Finding the strain along [100] under uniaxial stress that gives CaMoS2Cl (I-4m2) a target density

We want to find the strain along [100] under uniaxial stress at which CaMoS2Cl (I-4m2) has a density of 3.39 g/cm³, give or take 0.01 g/cm³. The runs use PET-OMAD-S in UPET 0.3.1. You can choose from -3, -1.5, 0, +1.5 and +3 %. Other settings cannot be run.

The first run, at 0 %, gives 3.34 g/cm³. Running -3 % next gives 3.39 g/cm³. This setting was chosen because the value was too low and stretching a crystal usually lowers its density. That is close enough to 3.39 g/cm³, and the search ends after two runs.